We want the biaxial strain in the (001) plane at which NbIr2RuO8 (Cmm2) has a strain normal to the plane of -0.537 %, to within 0.090 %. To find it we run SevenNet-l3i5 in SevenNet 0.13.0 at several settings. Runs are possible only at -1, -0.5, +0.5 and +1 %.

At -0.5 % the result is 0.457 %.

The current result is too high. It helps to recall that a crystal that is stretched in a plane usually gets thinner across it. Following that, we moved to +0.5 %, with a result of -0.481 %.

-0.481 % at +0.5 % meets the target of -0.537 %, so we stop here after two runs.